### Search over strain along [110] under uniaxial stress for a target density of Ba2ZrTiO6 (P4/mmm)

For Ba2ZrTiO6 (P4/mmm), the strain along [110] under uniaxial stress was sought at which the density equalled 6.02 g/cm³ to within 0.01 g/cm³. The density was calculated with PBE using Quantum ESPRESSO 7.5. No settings other than -1.2, 0, +1.2 and +2.4 % could be used for the runs.

Starting at 0 %, the calculation gave a value of 5.98 g/cm³.

The current value was too low, and because stretching a crystal usually lowers its density, the search turned to the side this implied. At -1.2 % the result was 6.02 g/cm³. This met the target of 6.02 g/cm³ within the tolerance, and no further runs were made.